## Tuning the volume per atom of ZrTa2W3C6 (Cm) through the strain along [010] under uniaxial stress

We searched for the strain along [010] under uniaxial stress that gave ZrTa2W3C6 (Cm) a volume per atom of 11.12 Å³, within 0.01 Å³. The calculations used PBE in VASP. Runs were possible only at -1.6, -0.8, 0, +0.8 and +1.6 %.

The first run was at −0.8 %. It gave 11.09 Å³.

The current value was too low. The next step followed from the fact that stretching a crystal usually gives it more volume. We chose 0 %. It gave 11.13 Å³.

The target was 11.12 Å³, and this result fell within the tolerance. The search ended.